Among 11 crystals that contain erbium, I'm looking for one whose net spin moment per atom outside the frozen 4f shells comes to 1.12 μB, within 0.05 μB. Method: PBE in VASP 6.6.1, one candidate per run. Earlier calculations give the volume per atom of every candidate, listed below.

```
candidate             volume per atom (Å³)
PrErCo2Si4 (Immm)                    16.91
ErInCo2Ni3 (Pnma)                    14.25
La2ErMn6Si6 (I4/mmm)                 16.58
Nd4ErGaNi2 (I4/mcm)                  25.13
Er2Mn3As4 (P2_1/c)                   17.95
SmErMn12As7 (P-6)                    14.74
ErTiCo11 (Imm2)                      12.37
Er5Co3B (P6_3/mcm)                   19.72
SmEr2In4Fe2 (P-1)                    22.33
Er3Co8Sn4 (P6_3mc)                   16.81
Er3ZnNi2B (Fd-3m)                    18.40
```

Past results on crystals that contain erbium point one way. A larger volume per atom usually comes with a smaller net spin moment per atom outside the frozen 4f shells, and that helps decide what to try. The first run is for Er3ZnNi2B: 0.00 μB. That's too low, so next is a crystal with a smaller volume per atom: ErInCo2Ni3, at 14.25 Å³. It gives 0.45 μB. The result is below the target, so the next candidate should have a smaller volume per atom. ErTiCo11 has 12.37 Å³ and comes out at 1.15 μB. That is the one. Finished after three runs.